Among 8 crystals of space group P2_1, you look for a band gap of 8.0 eV, with a tolerance of 0.1 eV. The calculations run one by one in GPAW with PBE0@PBE. Before these calculations, another method, PBE, relaxed the structures.

The table gives the mean atomic mass, already known, for every candidate.

| candidate | mean atomic mass (u) |
|---|---|
| YTaO4 | 55.6 |
| SiCO4 | 17.3 |
| SnSiO4 | 35.1 |
| GeSnO4 | 42.6 |
| ZrHfO4 | 55.6 |
| LuNbO4 | 55.3 |
| YNbO4 | 41.0 |
| SiGeN2O | 28.9 |

Among crystals of space group P2_1, those with a higher mean atomic mass mostly have a smaller band gap in earlier results, and this guides our choice. YTaO4 comes first, with a band gap of 5.8 eV. Too low, so you choose SiGeN2O, whose mean atomic mass is lower at 28.9 u. The calculation gives 5.9 eV. To raise the value, you take SiCO4, with a lower mean atomic mass (17.3 u), and obtain 9.2 eV. After three runs, the search stops. The results and the search rule put the mean atomic mass of the wanted crystal between 17.3 u and 28.9 u. No untried candidate falls in this window, so the search returns no crystal. Of all results, SiCO4 comes closest, with 9.2 eV.